To find the biaxial strain in the (10-10) plane at which KIn9Co2 (P6/mmm) has a density of states near the Fermi level of 0.318 states/eV per atom, within 0.004 states/eV per atom, a series of AM05 calculations was run in SIESTA. All crystals were first relaxed with r2SCAN, and the calculations were then performed on the relaxed structures. Only the settings -3, -1.5, 0, +1.5 and +3 % were available for the runs.

A first calculation at -1.5 % returns 0.328 states/eV per atom.

This is too high, and a single run does not show which direction to go, so a second run is made at -3 %. It gives 0.319 states/eV per atom.

This meets the target of 0.318 states/eV per atom within the tolerance, so the search stops after two runs.